Target: formation energy of −1.4672 eV/atom ± 0.0700 eV/atom among 12 crystals of three elements. Candidates are calculated one by one with PBE in Quantum ESPRESSO 7.5.

From earlier calculations, the mean nearest-neighbour distance of each candidate is known:

| candidate | mean nearest-neighbour distance (Å) |
|---|---|
| ZnBeSe2 (P3m1) | 2.3073 |
| YMn2O4 (C2/c) | 2.0213 |
| Ta4GeC3 (P-43m) | 2.1618 |
| Sc4InN5 (I4/m) | 2.2103 |
| TaNbBi2 (Imm2) | 2.8851 |
| Cu2AgSb (P-6m2) | 2.5851 |
| GaAuTe2 (P3m1) | 2.7075 |
| TaWN2 (P-3m1) | 2.2089 |
| TiTaN2 (P-6m2) | 2.1900 |
| Ti2NbN3 (Immm) | 2.1269 |
| ScAuSe2 (I4_1/amd) | 2.7281 |
| Cd5Te2S3 (R3m) | 2.6217 |

For crystals of three elements, earlier results link mean nearest-neighbour distance and formation energy: where the mean nearest-neighbour distance is larger, the formation energy is mostly higher as well. This sets the order of the search.

Run 1, TaWN2: −0.5637 eV/atom.

To bring the value down, YMn2O4 is chosen for its smaller mean nearest-neighbour distance (2.0213 Å). Result: −2.1960 eV/atom.

A linear estimate puts the target at a mean nearest-neighbour distance of about 2.1051 Å. Ti2NbN3 comes nearest with 2.1269 Å and yields −1.5084 eV/atom.

This crystal matches the target within the tolerance, which ends the search after three runs.